The goal is a lattice parameter c of 6.64 Å, within 0.03 Å, for HgZnTe2 (P-4m2), and the setting we vary is the share of Te replaced by Bi. All runs use PBE in the unnamed code. Only the settings 0, 5, 12.5 and 25 % are available for runs, so the search is limited to these.

Starting from 0 %, the result is 6.45 Å.

Since the extreme setting we began with gave a value that was too low, the search could only proceed in one direction. Running 5 % next gave 6.48 Å.

From a straight line through the previous two points, the target should lie at roughly 31.7 %. Running at the nearest setting, 25 %, gives 6.70 Å.

Since the results at 5 % and 25 % bracket the target, we try 12.5 %, which lies between them, and get 6.55 Å.

Between the neighbouring settings 12.5 % and 25 % the result passes the target of 6.64 Å, yet neither of them lands within the tolerance. The closest we can get is 25 %, which gives 6.70 Å. A linear estimate between the two places the target at about 20.0 %.